The aim is to identify one of 12 crystals of space group Imm2 that contain sulfur with a band gap of 0.751 eV, accurate to 0.050 eV, and PBEsol calculations in VASP 6.6.1 are carried out candidate by candidate.

The table below gives the mean atomic mass of each candidate, which is known beforehand.

```
candidate  mean atomic mass (u)
Cd3SeS2                    80.1
Cd3Te2S                   104.1
CdHg4S5                   107.5
Hg5Te4S                   154.5
Cd4HgS5                    81.1
MgHg2S3                    86.9
WMoS3O                     65.3
Hg5TeSeS3                 130.6
Zn7SeS6                    52.1
Ba3SrS6                    69.2
BaSr3S6                    59.3
Nb2PbS                    106.3
```

The choice of candidates was guided by earlier results for crystals of space group Imm2 that contain sulfur, in which a higher mean atomic mass is mostly accompanied by a smaller band gap. The first candidate is MgHg2S3, whose band gap comes out as 0.537 eV. Since the target is undershot, the next candidate is Cd3SeS2, whose mean atomic mass is lower at 80.1 u, and it returns 0.763 eV. The crystal thus satisfies the requirement, and the search concluded after two runs.